Calculations at the r2SCAN level with VASP were used to find the share of Si replaced by Ge for which the density of MoSi2 (P6_222) equals 6.26 g/cm³ to within 0.10 g/cm³. Only the settings 0, 33.3, 50, 83.3 and 100 % could be sampled in the calculations.

A first run at 100 % gave 8.88 g/cm³.

The first run sat at the edge of the available settings and exceeded the target. The search therefore moved inward to 50 %, where the result was 7.68 g/cm³.

As the target had not yet been reached, the setting was moved further to 0 %, where 6.32 g/cm³ was obtained.

Agreement within the tolerance was thereby reached after three runs, and the search was ended.